We look among 13 aluminium vacancies for one with a defect formation energy of 2.391 eV, within 0.400 eV. The defect formation energy is calculated for one candidate at a time, with r2SCAN in VASP.

For each candidate, the maximum shift of a host atom is known from earlier calculations. The values are as follows.

| candidate | crystal structure | defect | max. shift of a host atom (Å) |
|---|---|---|---|
| Al7Cu | C2/m | Al vacancy (site 4 of 4), cell of 31 atoms | 0.1 |
| LiAl2Rh | Heusler | Al vacancy, cell of 31 atoms | 0.2 |
| AlGaAg2Se4 | I-4 | Al vacancy, cell of 31 atoms | 0.2 |
| Al2SnPbO6 | R3 | Al vacancy (site 2 of 2), cell of 39 atoms | 0.5 |
| Al5InN6 | Cm | Al vacancy (site 1 of 5), cell of 35 atoms | 0.3 |
| ScAl2P3 | P-6m2 | Al vacancy, cell of 23 atoms | 0.2 |
| TiTaAl6 | P4/mmm | Al vacancy (next to 8 Al and 4 Ti), cell of 31 atoms | 0.0 |
| Al | P6_3/mmc | Al vacancy (site 1 of 2), cell of 35 atoms | 0.0 |
| Al3GaO6 | R3 | Al vacancy (site 1 of 3), cell of 39 atoms | 0.4 |
| GaAlAs2 | Cm | Al vacancy (site 1 of 3), cell of 35 atoms | 0.1 |
| Sc3Al2InN6 | C2 | Al vacancy (site 2 of 2), cell of 35 atoms | 0.2 |
| Al2O3 | R-3 | Al vacancy (site 3 of 3), cell of 39 atoms | 0.2 |
| Al5InP6 | C222 | Al vacancy (site 3 of 3), cell of 23 atoms | 0.1 |

This trend holds for aluminium vacancies in earlier results: a larger maximum shift of a host atom mostly means a higher defect formation energy. It guides the next choice.

1. We start with the Al vacancy in Al2SnPbO6. It gives 7.843 eV.
2. This is too high, so a crystal with a smaller maximum shift of a host atom is next: the Al vacancy in Al5InN6, with 0.3 Å. It gives 9.226 eV.
3. The value for the Al vacancy in Al5InN6 moved away from the target. Thus maximum shift of a host atom is not the only factor. We go on. Since the value is too high, we try the Al vacancy in Al7Cu. Its maximum shift of a host atom of 0.1 Å is smaller. The result is 0.762 eV.
4. Since the value is too low, we try the Al vacancy in LiAl2Rh. Its maximum shift of a host atom of 0.2 Å is larger. The result is 2.154 eV.

The result is close enough to 2.391 eV, so this is the crystal looked for.